This report covers a search for the biaxial strain in the (0001) plane that gives FePdSi4 (R-3m) a volume per atom of 13.79 Å³ within 0.02 Å³, based on PET-OMAD-S calculations in UPET. The available settings are limited to -2.25, -1.5, -0.75 and 0 %, and no runs are possible in between.

Starting at 0 %, the result is 14.02 Å³. Status: the value is too high. It is known that stretching a crystal usually gives it more volume. Setting -1.5 % lies on the side this indicates, and its result is 13.85 Å³. By a linear estimate the target lies at about -2.03 %. The nearest setting, -2.25 %, is run next and gives 13.75 Å³. No available setting meets the target. Settings -2.25 % and -1.5 % are adjacent and bracket 13.79 Å³, yet both miss it by more than the tolerance. Closest result: -2.25 %, with 13.75 Å³. A straight line between the two results crosses the target near -1.95 %.